# Finding the biaxial strain in the (100) plane that gives Sr2CuBr2O2 (I4/mmm) the strain normal to the plane we want

I searched for the biaxial strain in the (100) plane at which the strain normal to the plane of Sr2CuBr2O2 (I4/mmm) is −0.809 %, give or take 0.200 %, using PBE+D4 in CP2K 2026.2. The setup allows runs at -2.4, -1.2, +1.2 and +2.4 %, but not at any other setting.

At +2.4 %, the first result was −1.458 %. With the current value too low, and given that a crystal that is stretched in a plane usually gets thinner across it, the sensible next step was −1.2 %. It produced 0.850 %. Going by a straight line through the last two points, about +1.4 % should hit the target. The nearest setting, +1.2 %, gave −0.776 %. With that, the target of −0.809 % is met within the tolerance, and the search is done.